To find which of 11 crystals of space group Amm2 has a formation energy of -0.8328 eV/atom, within 0.0400 eV/atom, we run PBEsol calculations in the unnamed code on one candidate at a time.

Here is the mean nearest-neighbour distance of each candidate, as found in earlier calculations.

\begin{tabular}{lr}
\hline
candidate & mean nearest-neighbour distance (Å) \\
\hline
GaIn3SbAs3 & 2.60 \\
MoSiO5 & 1.80 \\
B4Sb3As & 2.17 \\
Al2In2As3N & 2.26 \\
Au2PbSbP & 2.49 \\
Fe3NiSi2 & 2.35 \\
TaNbRuN3 & 2.15 \\
V3CN2 & 1.92 \\
SnTeO5 & 1.91 \\
Co2Pd4Si3 & 2.34 \\
Cr2TeSe & 2.63 \\
\hline
\end{tabular}

Among crystals of space group Amm2, a larger mean nearest-neighbour distance mostly goes with a higher formation energy, according to earlier results. This helps us choose.

First comes TaNbRuN3: -0.6871 eV/atom. The result is above the target, so we move to a smaller mean nearest-neighbour distance. The crystal V3CN2, at 1.92 Å, gives -0.8200 eV/atom. So this is the crystal we wanted, found after two runs.